Calculations with PBE+D3(BJ) in Quantum ESPRESSO were used to find, among 10 crystals of three elements, one whose refractive index is 2.61, within 0.04. One candidate was calculated at a time. The calculations were done on structures that had previously been relaxed with PBEsol. For each candidate the band gap was known beforehand from earlier calculations, as shown in the following table.

```
candidate         band gap (eV)
LaClO (P4/nmm)              4.1
Na3Cl2F (I4/mmm)            5.0
Be2TeSe (P-4m2)             1.8
Be4Te3Se (P-43m)            1.9
Al3InN4 (P3m1)              1.5
KClO3 (R3m)                 5.1
Si2N2O (Cmc2_1)             5.1
LaIO (P4/nmm)               3.3
Cs2TeCl6 (Fm-3m)            2.6
KIO3 (R3m)                  2.2
```

For crystals of three elements, a larger band gap has been found in earlier results to go mostly with a lower refractive index. The choice was guided by this.

The first candidate taken was LaIO, and its refractive index came out as 2.20. Too low, so the search moved to a smaller band gap, choosing Be2TeSe at 1.8 eV. It gave 2.62. This agrees with the target of 2.61 within the tolerance, and the search was concluded with this crystal. In total, two runs were made.